## Finding the biaxial strain in the (010) plane that gives Pb2SeS (P2/m) a chosen density

In this search, the setting that changes is the biaxial strain in the (010) plane, and the goal is a density of 7.572 g/cm³ for Pb2SeS (P2/m), within 0.010 g/cm³. All runs use PET-MAD-S 1.6 in UPET. It helps to keep in mind that the calculations cover just -1, 0, +1 and +2 %, and nothing beyond these settings.

We begin at 0 %, which gives 7.753 g/cm³. The value so far is too high. Since stretching a crystal usually lowers its density, the next setting to try is +2 %, on the side this points to. It gives 7.577 g/cm³. The target of 7.572 g/cm³ has now been reached closely enough, and the search finishes after two runs.